Which of the crystals of space group P3m1 has the effective hole mass I want?

My aim was a crystal with an effective hole mass of 0.51 mₑ, within 0.07 mₑ, chosen from 12 crystals of space group P3m1. I calculated each candidate's effective hole mass in turn with PBEsol in GPAW. Before choosing, it helps to look at the minimum direct gap of the candidates, which earlier calculations have already supplied. The table below gathers them.

| candidate | minimum direct gap (eV) |
|---|---|
| MgZn2BeTe4 | 1.67 |
| MgZn5Te3Se3 | 0.69 |
| ZnPbS2 | 1.42 |
| Mg3Zn3Te5Se | 0.95 |
| Al6SbAs5 | 0.77 |
| Al3As2P | 2.09 |
| Y2ScAl3N6 | 2.46 |
| LuYO3 | 4.20 |
| LaScO3 | 3.77 |
| MgPbS2 | 1.55 |
| Cd2PbTe3 | 1.12 |
| Zn2HgSeS2 | 0.56 |

Earlier results for crystals of space group P3m1 show that those with a larger minimum direct gap mostly have a larger effective hole mass, and I used this to guide my choice.

1. I began with MgZn5Te3Se3 and got 0.24 mₑ.
2. That is too low, so next comes a crystal with a larger minimum direct gap: Mg3Zn3Te5Se, with 0.95 eV. It gives 0.34 mₑ.
3. The linear estimate from the last two results is a minimum direct gap of about 1.39 eV. ZnPbS2, with 1.42 eV, is nearest among those left and gives 0.55 mₑ.

That value is what I was looking for, so the search ends with this crystal.